This search targets a lattice parameter a of 6.037 Å, within 0.009 Å, for HfNiSn (half-Heusler). The variable is the share of Hf replaced by Ti, and PET-OMAD-S calculations in UPET supply each value. We restrict the runs to 0, 25, 50, 75 and 100 %, and no intermediate settings are computed.

Starting at 75 %, we find 5.917 Å.
This is too low, and a single run does not show which way to go, so a second run follows at 100 %. It gives 5.869 Å.
The direction of the last step is wrong. A run at 50 %, on the opposite side, gives 5.960 Å.
A linear estimate places the target at about 8 %. Taking the nearest available setting, 0 %, we obtain 6.043 Å.
With 6.043 Å at 0 %, the search reaches its target of 6.037 Å after four runs.